**Searching lead-doped crystals for a target substitution energy**

Which of 10 lead-doped crystals has a substitution energy of 8.99 eV, to within 0.30 eV? We calculate the substitution energy one candidate at a time with PBEsol in VASP.

For each candidate the distance to the site's neighbours is already known from earlier calculations:

```json
[
  {"candidate": "La4InTe3", "crystal structure": "I4/mmm", "defect": "Pb-doped, cell of 32 atoms", "mean distance to neighbours (Å)": 3.22},
  {"candidate": "Sc3InN4", "crystal structure": "I4/mmm", "defect": "Pb-doped, cell of 32 atoms", "mean distance to neighbours (Å)": 2.35},
  {"candidate": "GaCuSn2O6", "crystal structure": "R3", "defect": "Pb-doped, cell of 40 atoms", "mean distance to neighbours (Å)": 2.40},
  {"candidate": "BiSbTe3", "crystal structure": "–", "defect": "Pb-doped, sheet, cell of 20 atoms", "mean distance to neighbours (Å)": 3.17},
  {"candidate": "KInTe2", "crystal structure": "I4/mcm", "defect": "Pb-doped, cell of 32 atoms", "mean distance to neighbours (Å)": 3.00},
  {"candidate": "ZrTi3N4", "crystal structure": "Pm-3m", "defect": "Pb-doped, cell of 32 atoms", "mean distance to neighbours (Å)": 2.21},
  {"candidate": "ZrHfN2", "crystal structure": "R-3m", "defect": "Pb-doped, cell of 28 atoms", "mean distance to neighbours (Å)": 2.46},
  {"candidate": "MgVCrO4", "crystal structure": "Imma", "defect": "Pb-doped, cell of 28 atoms", "mean distance to neighbours (Å)": 2.33},
  {"candidate": "YSc2N3", "crystal structure": "Pmmm", "defect": "Pb-doped, cell of 24 atoms", "mean distance to neighbours (Å)": 2.34},
  {"candidate": "ZrMoN2", "crystal structure": "P-6m2", "defect": "Pb-doped, cell of 36 atoms", "mean distance to neighbours (Å)": 2.50}
]
```

Earlier work on lead-doped crystals shows that their substitution energies mostly fall as their distances to the site's neighbours grow, so the distance to the site's neighbours of a candidate is a fair guide to its substitution energy. First we calculate Pb-doped MgVCrO4 and obtain 5.01 eV. Since the value is too low, we move to Pb-doped ZrTi3N4, which has a smaller distance to the site's neighbours (2.21 Å). The result is 8.85 eV. This crystal meets the target of 8.99 eV, so the search stops after two runs.